Which of the crystals that contain nitrogen has the Debye temperature I need

Among 11 crystals that contain nitrogen, I wanted one with a Debye temperature of 784 K, to within 20 K. The Debye temperature was calculated with PET-OMat-S in UPET for one candidate at a time. For each candidate the mean atomic mass is already known and given here.

| candidate | structure | mean atomic mass (u) |
|---|---|---|
| Ta3MoN2 | P3m1 | 111.1 |
| Sc2Al2InN5 | R3m | 32.9 |
| ScTiN2 | P4/mmm | 30.2 |
| TiW2CN2 | P-6m2 | 75.9 |
| TaNb2CN2 | Imm2 | 67.8 |
| Sc3AlN4 | Pmmm | 27.2 |
| Sc5In2N7 | C2/m | 39.5 |
| Al2GaN3 | I4/mmm | 27.6 |
| TaNbN2 | Pmma | 75.5 |
| HfTiCN | P4/mmm | 63.1 |
| ZrHf5CN5 | Cm | 88.8 |

In earlier results for crystals that contain nitrogen, the Debye temperature is mostly lower when the mean atomic mass is higher. This trend guides the choice.

I began with TaNbN2 and got 587 K. That is too low, so next is a crystal with a lower mean atomic mass: Sc5In2N7, with 39.5 u. It gives 671 K. Below the target, so I went to a lower mean atomic mass. Sc3AlN4 (27.2 u) gives 889 K. By a straight line through the two latest results, the target lies near a mean atomic mass of 33.1 u. So next is Sc2Al2InN5, at 32.9 u: 732 K. Linear estimate: mean atomic mass of about 31.0 u. Nearest candidate left: ScTiN2 (30.2 u), result 871 K. After five runs, the search ends without a match. Going by the results so far and the rule I used to pick candidates, the crystal I am after should have a mean atomic mass between 30.2 u and 32.9 u, but none of the untried candidates falls in that range. The closest I got was Sc2Al2InN5, at 732 K.